Searching over the strain along [010] under uniaxial stress for a wanted mean nearest-neighbour distance in SrZrO3 (Pnma)

The aim is to find the strain along [010] under uniaxial stress at which SrZrO3 (Pnma) has a mean nearest-neighbour distance of 2.1711 Å, to within 0.0010 Å. The runs use PET-OMat-S+D3(BJ) in UPET 0.3.1. The choice is limited to -3, -2, -1 and 0 %. Settings in between can't be run.

We start at -3 % and get 2.1640 Å. The value so far is too low. Since stretching a crystal usually moves its atoms apart, the next setting to try is -1 %. It gives 2.1777 Å. Going by a straight line through the last two results, the target should be near -2.0 %. At -2 %, the nearest setting, we get 2.1708 Å. That matches 2.1711 Å within the tolerance, so no more runs are needed.